To determine the biaxial strain in the (0001) plane at which SiC (P3m1) attains a density of 3.09 g/cm³, within 0.01 g/cm³, a series of PET-OMat-S calculations was carried out in UPET 0.3.1. Calculations are available only at -1.5, -0.75, 0, +0.75 and +1.5 %, so the search is confined to these settings.

Starting at +0.75 %, the calculation gives 3.01 g/cm³. It is known that stretching a crystal usually lowers its density. As the result so far was too low, the search continued with 0 %, yielding 3.05 g/cm³. Drawing a straight line through the last two points suggests a setting of about -0.75 %. The calculation at -0.75 %, the nearest possible value, gives 3.09 g/cm³. That result falls within the tolerance, which brought the search to an end.

The following table gathers all of the runs described above, arranged in the order in which they were made.

```
strain (%),density (g/cm³)
0.75,3.01
0,3.05
-0.75,3.09
```